### Reaching a target mean nearest-neighbour distance in Ta2Co9W (R3m) by varying the strain along [11-20] under uniaxial stress

The aim is to find the strain along [11-20] under uniaxial stress at which the mean nearest-neighbour distance of Ta2Co9W (R3m) reaches 2.4828 Å, within 0.0004 Å. Calculations with PET-OMat-S in UPET are used to answer this. Only the settings -0.75, 0, +0.75 and +1.5 % were available for the runs.

The first run, at 0 %, gives 2.4911 Å. At this point the result is too high. It is known that stretching a crystal usually moves its atoms apart. This points the search toward -0.75 %, where the value is 2.4831 Å. The value is close enough to the target, and the search ends after two runs.